## Candidates among crystals that contain aluminium for a specified elastic constant C11

The aim is to find, among 16 crystals that contain aluminium, a crystal with an elastic constant C11 of 60 GPa, to within 10 GPa. Each candidate is calculated in turn with PET-OMat-S in UPET 0.3.1.

I start from the volumes per atom of the candidates, which earlier calculations provide:

| candidate | structure | volume per atom (Å³) |
|---|---|---|
| ScTiAl2O6 | P-3m1 | 10.4 |
| Al4CuIr | I422 | 15.5 |
| AlB3As2N2 | R3m | 11.2 |
| Al3Ag | I4/mmm | 17.0 |
| AlGa2BN4 | P-42m | 9.8 |
| Ti2Al2Ni2CuRu | P4mm | 13.5 |
| AlGa2Sb2P | I-4m2 | 26.9 |
| AlGaBi2 | I-42d | 33.8 |
| AlGa2In3P6 | P31m | 23.6 |
| Gd2AlCo2As | P4mm | 19.2 |
| AlGa4Sb3P2 | R3m | 26.4 |
| Ta3Al3C5 | P6_3/mmc | 11.3 |
| ScAlSb2 | P3m1 | 33.1 |
| Al4GaInSb6 | P3m1 | 31.2 |
| TaMnAl10 | P312 | 15.4 |
| ZrTaAlC | P-3m1 | 15.9 |

Earlier results for crystals that contain aluminium show that those with a larger volume per atom mostly have a lower elastic constant C11. I use this to guide the choice. My first run is for Ta3Al3C5. The elastic constant C11 is 373 GPa. The result is above the target. Next is AlGaBi2, whose volume per atom is larger at 33.8 Å³. It gives 54 GPa. The result is close enough to 60 GPa. I take this crystal as the answer.